Goal: a density of 3.784 g/cm³, within 0.300 g/cm³. Candidates: 11 crystals of the WC type. Method: r2SCAN in VASP, one candidate per run. Each candidate has a known mean atomic mass, as follows:

```
candidate  mean atomic mass (u)
NaLa                         81
TiAl                         37
PtSe                        137
NiO                          37
MoSn                        107
BiP                         120
SiSe                         54
TiAu                        122
CrN                          33
AgRh                        105
ScZr                         68
```

Earlier results for crystals of the WC type give a useful rule. A higher mean atomic mass mostly comes with a higher density. So the mean atomic mass guides the choice.

The search begins with BiP, which gives 7.992 g/cm³. Too high. We move to a lower mean atomic mass and pick ScZr, whose mean atomic mass is 68 u. This gives 4.700 g/cm³. A straight line through the last two results puts the target at a mean atomic mass of about 54 u. Of the remaining candidates, SiSe comes nearest (54 u). It gives 4.400 g/cm³. Since the result is too high, we choose a crystal with a lower mean atomic mass. This is TiAl, at 37 u. Its result is 3.762 g/cm³. This crystal meets the target of 3.784 g/cm³. The search ends after four runs.